**The biaxial strain in the (0001) plane at which La2Cu2SnPb (P-6m2) reaches a desired mean nearest-neighbour distance**

This search asks which biaxial strain in the (0001) plane gives La2Cu2SnPb (P-6m2) a mean nearest-neighbour distance of 2.8572 Å, to within 0.0030 Å. Each step is a PBEsol calculation in SIESTA 5.4.2. Only the settings -1.6, -0.8, 0, +0.8 and +1.6 % are available for calculation.

A first calculation at 0 % yields 2.8731 Å. So far the result is too high, and physics points the way: stretching a crystal usually moves its atoms apart. The search therefore tries -0.8 % and obtains 2.8573 Å. That is within the tolerance, so the search stops here.